### Which share of Ge replaced by Si gives MgGeN2 (Pna2_1) the wanted lattice parameter c

Runs with PBE in GPAW determine at which share of Ge replaced by Si the lattice parameter c of MgGeN2 (Pna2_1) equals 5.0390 Å, within 0.0100 Å. Our setup supports runs at 0, 25, 50, 75 and 100 % only.

Starting at 50 %, the calculation gives 5.1371 Å.

Too high, and with only one run the right direction is unclear, so we probe 100 %, which returns 5.0375 Å.

This value falls within the tolerance, and the search concludes.

Between the runs, exactly 5.0390 Å corresponds to about 99.2 % by interpolation.